### Minimum direct gap of AlGaCu2O4 (P-3m1) as a function of strain along [0001] under uniaxial stress

We want the strain along [0001] under uniaxial stress at which AlGaCu2O4 (P-3m1) has a minimum direct gap of 2.20 eV, to within 0.02 eV. The runs below use PBEsol in Quantum ESPRESSO. Keep in mind that the calculations are available at -1, 0, +1 and +2 % and at no other settings.

Starting at 0 %, we obtain 2.15 eV.

This falls short of the target, but the direction of change is not yet known. A run at +2 % gives 1.98 eV.

A linear estimate from the last two runs puts the target near -0.6 %. We run at -1 %, the closest available setting, and get 2.23 eV.

The search ends without a match. Settings -1 % and 0 % are adjacent and bracket the target of 2.20 eV, yet both miss the tolerance. Of the two, -1 % comes closest with 2.23 eV. Interpolating linearly between them puts the target at roughly -0.6 %.